# Searching among point defects in crystals that contain nitrogen for a crystal with a given change in volume per atom

Problem: which of 13 point defects in crystals that contain nitrogen has a change in volume per atom of 11.0 %, within 0.2 %? I calculate the change in volume per atom with PBEsol in VASP 6.6.1, one candidate at a time.

Earlier calculations give the distance to the site's neighbours of each candidate, as listed below.

```
candidate,crystal structure,defect,mean distance to neighbours (Å)
ZnGeN2,R3m,"Ga-doped, cell of 28 atoms",1.94
Zr6CN5,C2/m,20% As,2.56
WN,wurtzite,"C-doped, cell of 36 atoms",2.04
CsCSN,Pnma,"B-doped, cell of 32 atoms",1.32
NbMo3N4,P-6m2,"W-doped, cell of 32 atoms",2.15
ZrHf2CN2,I4/mmm,"Mo-doped, cell of 30 atoms",2.26
P3N5,Imm2,"O-doped, cell of 32 atoms",1.63
TaNb3N4,Fmm2,25% B,2.25
AlN,wurtzite,12.5% C,1.95
GaInN2,P3m1,"P-doped, cell of 36 atoms",2.28
Hf2Ti5N7,C2/m,"Bi-doped, cell of 28 atoms",2.34
Nb3CN2,P-6m2,"P-doped, cell of 24 atoms",2.35
Al2Ga4P3N3,P3m1,"Si-doped, cell of 36 atoms",1.76
```

Among point defects in crystals that contain nitrogen, a larger distance to the site's neighbours has mostly gone with a larger change in volume per atom in earlier results, and this guides my choice. First I calculate AlN with 12.5% C: 2.3 %. The value is too low, so the next candidate is Zr6CN5 with 20% As, with a larger distance to the site's neighbours of 2.56 Å. It yields 11.1 %. This crystal is the answer, and I need no further candidates.